### Finding the biaxial strain in the (110) plane that gives Fe2CoGe (F-43m) a chosen Fermi velocity

At which biaxial strain in the (110) plane does the Fermi velocity of Fe2CoGe (F-43m) reach 3.58 ×10⁵ m/s, within 0.01 ×10⁵ m/s? This section answers the question with r2SCAN calculations in GPAW 26.7.0. The set of allowed settings is limited to -2, -1, 0, +1 and +2 %.

We start at +2 %. This gives 3.50 ×10⁵ m/s. The first run used a setting at one end of the range, and its value came out too low. Only settings on one side remain, so the next run uses +1 %. It gives 3.58 ×10⁵ m/s. This is within the tolerance, so the search ends after two runs.